For HfNb2CN2 (P3m1), we look for the biaxial strain in the (0001) plane at which the mean nearest-neighbour distance comes to 2.227 Å, allowing 0.001 Å either way. We use SevenNet-0 in SevenNet for each calculation. Only the settings -1.5, 0, +1.5 and +3 % can be used for the runs, so we have to pick from this list.

The first run, at 0 %, gives 2.234 Å.

Our result is too high, so we need to move the setting. We know that stretching a crystal usually moves its atoms apart. That points us to −1.5 %, which gives 2.227 Å.

Good, that lies within the tolerance of the target value. The search ends here.